Finding a crystal with a chosen shear modulus among crystals of space group R3

The question here is which of 10 crystals of space group R3 has a shear modulus of 24.9 GPa, within 2.0 GPa. We calculate the shear modulus for one candidate at a time, using SevenNet-l3i5 in SevenNet.

The table below gives the mean nearest-neighbour distance for each candidate, taken from earlier calculations.

| candidate | mean nearest-neighbour distance (Å) |
|---|---|
| Sc3Al4GaO12 | 1.92 |
| Sc2GaInSe6 | 2.59 |
| ZrZn2GeO6 | 1.96 |
| AlGaIn2S6 | 2.46 |
| TiZn2GeO6 | 1.92 |
| Sc3AlGa4O12 | 1.96 |
| Al2GaInS6 | 2.43 |
| Ru4SiGe3 | 2.43 |
| ZnCdGeSnO6 | 2.00 |
| HfZn2GeO6 | 1.96 |

In crystals of space group R3, as earlier results show, the shear modulus mostly decreases as the mean nearest-neighbour distance becomes larger. This served as our guide in the search.

The search begins with TiZn2GeO6. Its shear modulus is 78.0 GPa. To bring the value down, we take Al2GaInS6, which has a larger mean nearest-neighbour distance (2.43 Å). This gives 29.6 GPa. A linear estimate from the last two results gives a mean nearest-neighbour distance of about 2.48 Å. The closest remaining candidate is AlGaIn2S6, at 2.46 Å. It gives 24.8 GPa. Since this crystal meets the target, we stop here.